Searching crystals of space group P-3m1 that contain sulfur for a wanted density of states near the Fermi level

Among 8 crystals of space group P-3m1 that contain sulfur, the task is to find one with a density of states near the Fermi level of 0.56 states/eV per atom, within 0.02 states/eV per atom. Candidates were run with PBE in CP2K 2026.2, one by one.

Earlier calculations give the following values of mean nearest-neighbour distance for the candidates.

```
candidate,mean nearest-neighbour distance (Å)
PdPtS2,2.52
Ti2InS3,2.61
Nb2BiSbS4,2.58
Nb4CS2N,2.31
Hf2InS3,2.72
Hg2PbSe2S,2.90
Zr2InS3,2.73
Zn2PbSe2S,2.74
```

The choice is guided by earlier results for crystals of space group P-3m1 that contain sulfur. In these, crystals with a larger mean nearest-neighbour distance mostly have a lower density of states near the Fermi level.

First in line is Zr2InS3. Its density of states near the Fermi level is 0.47 states/eV per atom. The value falls short, which points to a crystal with a smaller mean nearest-neighbour distance. Next is Ti2InS3 (2.61 Å), giving 0.57 states/eV per atom. This crystal meets the target of 0.56 states/eV per atom and is the one we wanted. The search took two runs.